# Density of Y2CdP2Br2 (R3m) as a function of biaxial strain in the (0001) plane

Target: a density of 4.025 g/cm³ (tolerance 0.007 g/cm³) for Y2CdP2Br2 (R3m), adjusted through the biaxial strain in the (0001) plane. Method: PBE, VASP. Calculations are available only at -1.5, -0.75, 0, +0.75 and +1.5 %.

At 0 %, the first calculation yields 4.047 g/cm³. It is known that stretching a crystal usually lowers its density. As the value so far is too high, the next run used +1.5 % and yielded 3.977 g/cm³. Drawing a straight line through the last two points places the target at about +0.47 %. The run at +0.75 %, the nearest available setting, gives 4.011 g/cm³. Between the adjacent settings 0 % and +0.75 % the result passes the target of 4.025 g/cm³, but at neither setting is it within the tolerance. The best available setting is +0.75 % (4.011 g/cm³). Interpolating linearly gives approximately +0.46 %.